Using vdW-DF-C09 in SIESTA, we look for the strain along a shortest lattice vector under uniaxial stress at which WSeS (single layer) has a mean nearest-neighbour distance of 2.453 Å, give or take 0.001 Å. We can only run the calculation at 0, +1, +2 and +4 %.

Our first run is at 0 % and gives 2.458 Å. A first run at the outermost setting gave a value that was too high. The only way to go from there is toward the other end, so we tried +1 % next and got 2.455 Å. A linear estimate based on the last two runs gives about +1.7 %. The closest available choice is +2 %, which yields 2.453 Å. This is close enough to the target of 2.453 Å, and the search ends after three runs.

Here is a summary of all the runs above, listed in the order we ran them.

```json
[
  {"strain (%)": 0, "mean nearest-neighbour distance (Å)": 2.458},
  {"strain (%)": 1, "mean nearest-neighbour distance (Å)": 2.455},
  {"strain (%)": 2, "mean nearest-neighbour distance (Å)": 2.453}
]
```